# Choice of strain along [100] under uniaxial stress for a set band gap of Si3SnC4 (Amm2)

This entry seeks the strain along [100] under uniaxial stress at which Si3SnC4 (Amm2) has a band gap of 1.031 eV. A deviation of 0.020 eV is accepted. The runs use PBE in GPAW. The crystal structures had been relaxed beforehand with PBEsol. The permitted settings are -1.6, -0.8, 0, +0.8 and +1.6 %. Runs at other settings are not possible.

The search starts at -1.6 %. The value there is 0.666 eV.

The first setting tried was the outermost one available. The value it produced was too low. Only one direction is left open. The next run uses 0 % and returns 0.854 eV.

The last two runs define a straight line. It meets the target at about +1.51 %. At +1.6 %, the nearest setting, the value is 1.029 eV.

This value counts as a match for the target of 1.031 eV. The search ends here.